## Screening films that contain germanium for a target electron affinity

Task: among 11 films that contain germanium, find one with an electron affinity of 6.216 eV ± 0.090 eV. Each candidate is calculated separately with PBEsol in VASP 6.6.1. Table: mean nearest-neighbour distance of each candidate, from earlier calculations.

| candidate | crystal structure | film | mean nearest-neighbour distance (Å) |
|---|---|---|---|
| MgGeAs2(110) | I-42d | 10.6 Å | 2.450 |
| GeSnO4(100) | P-42_1m | 6.9 Å | 1.891 |
| GePb2C(11-20) | R3m | 4.0 Å | 2.333 |
| SiGeSn2O8(100) | Cmm2 | 9.6 Å | 1.854 |
| GeS2(10-11) | P3_221 | 8.0 Å | 2.200 |
| Ge4Cl(111) | – | 13 Å, H-capped, Cl at the surface | 2.334 |
| Si4GeC(010) | Cm | 3.6 Å | 1.981 |
| InAgGe2O6(11-20) | R-3 | 10.4 Å | 1.894 |
| GeSn2N4(010) | P2_1/m | 8.3 Å | 1.900 |
| CdCu2GeSe4(100) | I-42m | 11.5 Å | 2.359 |
| Mg6SiGe2(001) | Immm | 20.2 Å | 2.729 |

Among films that contain germanium, a larger mean nearest-neighbour distance has mostly gone with a smaller electron affinity in earlier results, and the search uses this. First run: CdCu2GeSe4(100), giving 4.878 eV. The value falls short of the target, so the next candidate has a smaller mean nearest-neighbour distance. GeSn2N4(010), at 1.900 Å, gives 5.600 eV. Since that is too low, SiGeSn2O8(100), with a smaller mean nearest-neighbour distance of 1.854 Å, is next. Result: 6.133 eV. SiGeSn2O8(100) meets the target with 6.133 eV, after three runs.